Target: a minimum direct gap of 1.700 eV, within 0.050 eV. Candidates: 12 crystals of space group Imm2. Method: HSEsol in VASP 6.6.1, one candidate per run. Structures come from a prior relaxation with PBEsol.

Each candidate's mean atomic mass is known in advance and listed below.

```
candidate	mean atomic mass (u)
Sc2GeTe2Se2	82.24
Al3Sb2As	66.56
Al2In5As6P	79.18
Mg4CdSe4S	55.76
Zn4CdSe4S	72.19
GaIn2AsP2	72.71
Ga3Sb2As	87.94
Al6InAs2P5	41.53
AlGa2As3	65.20
Al6InSb5As2	73.95
Al3SbAs2	58.76
AlGa3InAs5	72.56
```

For crystals of space group Imm2, earlier results show mean atomic mass and minimum direct gap mostly moving in opposite directions. A higher mean atomic mass therefore points to a smaller minimum direct gap.

The search starts with Al6InAs2P5, which gives 1.830 eV.

A higher mean atomic mass should lower the result, so Mg4CdSe4S (55.76 u) follows and gives 3.057 eV.

The result for Mg4CdSe4S moved away from the target, against the rule of thumb, so the mean atomic mass is not all that counts. The search goes on. Since the result lies above the target, Sc2GeTe2Se2 comes next, with a higher mean atomic mass of 82.24 u. Its value is 0.918 eV.

Linear estimate: a mean atomic mass of about 72.56 u. Nearest remaining candidate: AlGa3InAs5, at 72.56 u, giving 1.223 eV.

A linear estimate gives a mean atomic mass of about 57.42 u for the target. Among those left, Al3SbAs2 with 58.76 u is closest, and its value is 1.672 eV.

That matches the target of 1.700 eV, so this is the crystal sought. The search ends after five runs.